We now ask at which strain along [111] under uniaxial stress the mean nearest-neighbour distance of ZnTe (zinc blende) reaches 2.6465 Å, to within 0.0004 Å, and we answer this with calculations using PBE+D3 in VASP 6.6.1. In answering this, we are restricted to the settings at which a run can be made, namely 0, +1, +2 and +3 %.

The search opens with a run at 0 %, which gives 2.6438 Å. So far the result is too low. Physics tells us that stretching a crystal usually moves its atoms apart, and following that hint we move to +2 %, where the value comes out at 2.6492 Å.

Fitting a straight line to the last two points, we expect the target at about +1.0 %, so the next run is at +1 %, the nearest available setting. It yields 2.6463 Å. This meets the target of 2.6465 Å within the tolerance, which brings the search to an end.